**Picking out a crystal of wanted minimum direct gap from crystals of space group P-4m2**

We search 13 crystals of space group P-4m2 for one with a minimum direct gap of 2.6 eV, within 0.2 eV, computing candidates one by one with HSEsol in VASP 6.6.1. The structures had been relaxed beforehand with PBEsol. For guidance, the known mean atomic mass of every candidate is listed here.

\begin{tabular}{lr}
\hline
candidate & mean atomic mass (u) \\
\hline
TiSi3C4 & 23 \\
AlBN2 & 16 \\
AlInP2 & 51 \\
Pb2SeS & 131 \\
HgCdTe2 & 142 \\
AlBAs2 & 47 \\
Zn2TeS & 73 \\
MgZnO2 & 30 \\
ZrHfTi2O8 & 41 \\
Li4Ti2SiGeO10 & 21 \\
Cd2SeS & 84 \\
Li4Hf2SiGeO10 & 36 \\
Al2O3 & 20 \\
\hline
\end{tabular}

For crystals of space group P-4m2, earlier results mostly pair a higher mean atomic mass with a smaller minimum direct gap. Candidates are picked with this in mind.

1. The first candidate is Pb2SeS, with a minimum direct gap of 1.3 eV.
2. Below target, so we choose a lower mean atomic mass. Cd2SeS (84 u) gives 1.7 eV.
3. With the result too low, we turn to AlInP2, which has a lower mean atomic mass (51 u). Result: 2.5 eV.

That matches the target of 2.6 eV, and the search among crystals stops here.